Which of 13 crystals that contain thorium has a Young's modulus of 97.83 GPa, within 5.00 GPa, is examined here with PBEsol in the unnamed plane-wave code, the Young's modulus being calculated for one candidate at a time.

The following table lists the candidates together with their mean nearest-neighbour distance, taken from earlier calculations.

| candidate | mean nearest-neighbour distance (Å) |
|---|---|
| Th4Se3SO4 (I4mm) | 2.606 |
| Th2AsPTe2 (P-4m2) | 3.045 |
| ThZr2O6 (C2/m) | 2.061 |
| ThSi2 (P6/mmm) | 2.620 |
| ThSi (Pnma) | 2.803 |
| ThAl4C4 (I4/m) | 2.059 |
| Th3Al2 (P4/mbm) | 3.002 |
| Th2BiIO2 (P4mm) | 2.689 |
| ThK2F6 (P-62m) | 2.396 |
| ThAlRh (P-62m) | 2.781 |
| ThLaZn (Ima2) | 2.995 |
| ThAl8Cu4 (I4/mmm) | 2.633 |
| ThZr2O6 (P-31m) | 2.121 |

In earlier results for crystals that contain thorium, crystals with a larger mean nearest-neighbour distance were mostly found to have a lower Young's modulus, and this was taken into account in choosing the next candidate.

For ThSi, the first crystal calculated, the Young's modulus comes out as 110.65 GPa. The result lies above the target. Accordingly, Th3Al2, whose mean nearest-neighbour distance of 3.002 Å is larger, is calculated next and gives 95.16 GPa. This crystal is therefore the one that was sought, and the search was concluded after two runs.